This search looks for the pressure that gives NiAu3 (Cu3Au type) a lattice parameter a of 3.9636 Å ± 0.0030 Å. The runs are made with PBE in CP2K. Runs are possible only at 0, 2, 4, 6 and 8 GPa.

The first run is at 8 GPa and gives 3.9553 Å.

So far the value is too low. It is known that pressure usually shortens the lattice parameters. This points to 6 GPa as the next setting. The result is 3.9690 Å. Neither 6 GPa nor 8 GPa gives a result within the tolerance. They are neighbours, and 3.9636 Å lies between their results. The nearest is 6 GPa, with 3.9690 Å. A straight line between the two reaches the target at about 6.8 GPa.